## Search among crystals of space group Pm for a target Debye temperature

Which of 11 crystals of space group Pm has a Debye temperature of 128.2 K, within 10.0 K? Debye temperature is calculated for one candidate at a time with PET-OMat-S in UPET 0.3.1. Earlier calculations give the following volume per atom for each candidate.

| candidate | volume per atom (Å³) |
|---|---|
| Mg2BeCd2HgS6 | 22.98 |
| NiPtIr2Si4 | 14.20 |
| CoNi2Cu4Ir | 11.88 |
| CoNi3Pt4Si8 | 13.67 |
| Nb2W3C2N3 | 10.75 |
| CoNi2PdB4 | 8.63 |
| AlGa2In3Te4S4 | 27.80 |
| Pd3PtIr2Ge3 | 15.48 |
| Cd3Ni3S4 | 20.33 |
| Co2PdPtGe4 | 15.06 |
| Pt2Ir2Si3Ge | 15.28 |

For crystals of space group Pm, earlier results indicate that the Debye temperature is mostly lower where the volume per atom is larger. Candidates are selected accordingly.

First calculated: Mg2BeCd2HgS6, with a Debye temperature of 260.2 K.

The result exceeds the target. The next choice, AlGa2In3Te4S4, has a larger volume per atom of 27.80 Å³ and gives 126.1 K.

With 126.1 K, AlGa2In3Te4S4 meets the target of 128.2 K after two runs.